This section finds, by PBE calculations in Quantum ESPRESSO 7.5, the biaxial strain in the (001) plane at which the band gap of Ga2AsP (P-4m2) comes within 0.02 eV of 0.68 eV. Calculations are available only at 0, +1, +2 and +3 %.

An initial calculation at 0 % gives 0.80 eV.

Run 1 was placed at a boundary setting and returned a value above the target. All remaining candidates lie on one side of it. The next run, at +2 %, returned 0.53 eV.

A straight line through the last two results puts the target near +0.9 %. At +1 %, the nearest setting available, the value is 0.68 eV.

This is within the tolerance of the target, and the search ends.